Adjustment of pressure to reach a prescribed lattice parameter a for H3C8N2O2 (P2_1)

At which pressure does the lattice parameter a of H3C8N2O2 (P2_1) come to 3.30 Å, within 0.02 Å? This is answered by PET-OMAD-S+D3(BJ) calculations carried out in UPET 0.3.1. The settings available for runs are limited to 0, 1.5, 3, 4.5 and 6 GPa.

The calculation at 0 GPa yields 3.65 Å. It is known that pressure usually shortens the lattice parameters. With the current value too high, 1.5 GPa was therefore chosen next, and 3.50 Å was obtained. A linear estimate from the last two runs puts the target near 3.5 GPa. At 3 GPa, the closest setting available, 3.41 Å is obtained. Linear estimation from the last two runs gives about 4.8 GPa. The run is made at 4.5 GPa, the closest available, with the result 3.34 Å. The linear estimate based on the last two runs is 5.4 GPa. Taking the nearest available setting, 6 GPa, yields 3.30 Å. Since the target is reached within the tolerance, the search is complete.